# Finding the pressure that gives CuInS2 (I-42d) a chosen lattice parameter a

At which pressure does the lattice parameter a of CuInS2 (I-42d) come to 5.45 Å? The tolerance is 0.01 Å. To answer this, I ran PBEsol calculations in GPAW. The calculations can only be done at 0, 1.5, 3, 4.5 and 6 GPa.

The first calculation is at 4.5 GPa. The result is 5.39 Å.
So far the result is too low. Since pressure usually shortens the lattice parameters, the next setting should be 3 GPa. The run with 3 GPa gives 5.42 Å.
A linear estimate from the last two runs puts the target near 1.5 GPa. The closest setting I can use is 1.5 GPa. The result there is 5.45 Å.
This is within the tolerance. The search is complete.

The runs described so far are listed below. The first run is at the top.

| pressure (GPa) | a (Å) |
|---|---|
| 4.5 | 5.39 |
| 3 | 5.42 |
| 1.5 | 5.45 |